# Selecting from crystals that contain cobalt by volume per atom

Among 13 crystals that contain cobalt, we want one with a volume per atom of 12.13 Å³, give or take 0.05 Å³. The calculations use EAM in LAMMPS and treat one candidate per run. To guide the choice, here is the mean atomic mass of every candidate, known before the search.

```
candidate     structure  mean atomic mass (u)
Fe4Co3Ni         P4/mmm                  57.4
Co2Cu3             Immm                  61.7
Co3Au        Cu3Au type                  93.4
Fe2CoNi            Cmmm                  57.3
CoPt               Pmma                 127.0
Fe5Co2             C2/m                  56.7
Fe3Co3NiPd2        P31m                  68.4
Co2Ni2Cu           Immm                  59.8
FeCo2Pt4           R-3m                 136.3
Fe3Co4Pd             Pm                  63.7
CoNi2Pt3           P2/m                 126.9
Co2Ni6Pd3Pt        Pmm2                  82.0
FeCoNi2Pt4         Pmmm                 126.6
```

Among crystals that contain cobalt, a higher mean atomic mass has mostly gone with a larger volume per atom in earlier results, and the search uses this to choose the next candidate. We start with Fe2CoNi, which gives 11.37 Å³. Since the value is too low, we pick Co3Au, whose mean atomic mass is higher at 93.4 u. The calculation gives 12.61 Å³. The linear estimate from the last two results is a mean atomic mass of about 79.4 u. We take Co2Ni6Pd3Pt, the nearest candidate left with 82.0 u, and obtain 12.30 Å³. Drawing a straight line through the last two results, we expect the target near a mean atomic mass of 75.7 u. The closest remaining candidate is Fe3Co3NiPd2 at 68.4 u, which gives 12.22 Å³. Too high, so we choose a lower mean atomic mass. The next candidate is Fe3Co4Pd (63.7 u), which gives 11.70 Å³. For a target of 12.13 Å³, the results so far and the search rule place the required mean atomic mass between 63.7 u and 68.4 u. None of the candidates not yet tried has a mean atomic mass in that window, so the search ends without a match after five runs. The best result was 12.22 Å³, found for Fe3Co3NiPd2.